**Searching among crystals that contain zinc for a target minimum direct gap**

We search among 8 crystals that contain zinc for a crystal with a minimum direct gap of 3.233 eV, within 0.050 eV. We calculate the minimum direct gap for one candidate at a time with r2SCAN in GPAW 26.7.0. The table below gives the formation energy of every candidate from earlier calculations.

```
candidate    structure  formation energy (eV/atom)
ZnCdTeSe           R3m                      −0.676
Mg3ZnSeS3           Pm                      −1.459
Zn3TeSeS          Imm2                      −0.770
ZnHg2Te3          Imm2                      −0.336
ZnSn3S4           P3m1                      −0.480
K6ZnS4          P6_3mc                      −1.300
Zn6Te5S          P-4m2                      −0.615
ZnSe       zinc blende                      −0.854
```

The choice of candidates follows a trend seen in earlier results for crystals that contain zinc. In these, a higher formation energy usually comes with a smaller minimum direct gap. We start with K6ZnS4 and obtain a minimum direct gap of 2.405 eV. The value falls short of the target. We therefore choose Mg3ZnSeS3, whose formation energy is lower at −1.459 eV/atom, and obtain 3.255 eV. The value matches the target of 3.233 eV within the tolerance, so this crystal ends the search after two runs.